Here we search 15 crystals of three elements for one with a maximum zone-centre phonon frequency without LO shift of 196.00 cm⁻¹, with a tolerance of 20.00 cm⁻¹. Each step is a MACE-MPA-0+D3(BJ) calculation in MACE for a single candidate.

We already have the mean atomic mass for all the candidates, as listed here.

```
candidate	mean atomic mass (u)
SbAsP2 (P1)	65
CuInS2 (R-3m)	61
Cs5SeCl3 (P-62m)	94
Sc7AlN8 (Fmm2)	28
Y3NbO7 (Cmcm)	43
SrZrO3 (cubic perovskite)	45
BaTiO3 (cubic perovskite)	47
GaInS2 (P3m1)	62
MgZnI4 (P2/m)	100
AlGaS3 (C2/m)	39
Cu3AgO2 (R-3m)	55
Al6Se5S (Cm)	49
ZrTeO4 (Cmmm)	47
AlGa5As6 (Cm)	69
CsNbO3 (Amm2)	55
```

A useful pattern from earlier results: among crystals of three elements, a higher mean atomic mass mostly comes with a lower maximum zone-centre phonon frequency without LO shift. We will use this as a guide.

The first candidate is CuInS2, and its maximum zone-centre phonon frequency without LO shift comes out as 440.00 cm⁻¹.

The result is above the target. Following the rule of thumb, we move to a higher mean atomic mass and choose Cs5SeCl3 (94 u), which gives 183.13 cm⁻¹.

This lies within the tolerance, so the search ends with this crystal.